## Search of crystals that contain cadmium for a crystal of given bulk modulus

Question: which of 11 crystals that contain cadmium reaches a bulk modulus of 62.9 GPa, within 3.0 GPa? I compute candidates one by one using PET-OMAD-S in UPET. Known volumes per atom from earlier calculations, one per candidate:

| candidate | structure | volume per atom (Å³) |
|---|---|---|
| Zn3CdTeS3 | P3m1 | 22.68 |
| ZnCdW2O8 | P2 | 11.75 |
| CdPb3S4 | R-3m | 24.08 |
| Cd3TeSeS | Imm2 | 28.84 |
| Zn2CdHg3Se3S3 | P31m | 24.67 |
| Zn3CdS4 | P3m1 | 20.52 |
| Y2CdS4 | I-42d | 23.51 |
| CdAs | NiAs type | 22.07 |
| ZnCd4HgTe4Se2 | P3m1 | 31.23 |
| CdAu | Pmma | 18.16 |
| CdHgSnSe2S2 | C2 | 27.16 |

Within crystals that contain cadmium, earlier results link a larger volume per atom to a lower bulk modulus in most cases. I let this steer the search. My first run is for CdAs. The bulk modulus is 69.1 GPa. That is too high, so I turn to a crystal with a larger volume per atom: Y2CdS4, at 23.51 Å³. It gives 41.5 GPa. A straight line through the last two results puts the target at a volume per atom of about 22.39 Å³. Of those left, Zn3CdTeS3 comes nearest (22.68 Å³), and it gives 61.7 GPa. That puts it within the tolerance of the target, so this is the crystal sought, found after three runs.